Here the share of V replaced by Ta is varied until the density of states near the Fermi level of V (bcc) comes to 1.56 states/eV per atom, allowing 0.02 states/eV per atom either way. Each run is a PBE calculation in ABINIT 10.8.3. Only the following settings can be run: 0, 25, 50, 75 and 100 %.

At 75 % the result is 1.45 states/eV per atom. The result falls short of the target, but one point gives no direction. A run at 100 % gives 1.32 states/eV per atom. From a straight line through the two most recent results, the target should be at about 54 %. The run at 50 %, as close as possible to that, gives 1.57 states/eV per atom. That is within tolerance of the target, so the search stops here.

Below is a summary of the runs discussed so far, listed in the order they were done.

```
share replaced (%)  DOS within 0.4 eV of the Fermi level (states/eV per atom)
75                                                                       1.45
100                                                                      1.32
50                                                                       1.57
```